Runs with PBEsol in VASP were used to locate the biaxial strain in the (001) plane at which the volume per atom of Ga2SbP (P-4m2) equals 24.46 Å³ to within 0.02 Å³. Only 0, +0.5, +1 and +1.5 % are available as settings for the runs.

Starting at +1 %, the result is 24.32 Å³. So far the value is too low. The next setting follows from the fact that stretching a crystal usually gives it more volume, which points to +1.5 %. Its result is 24.45 Å³. That result is within the tolerance of the target, which ends the search.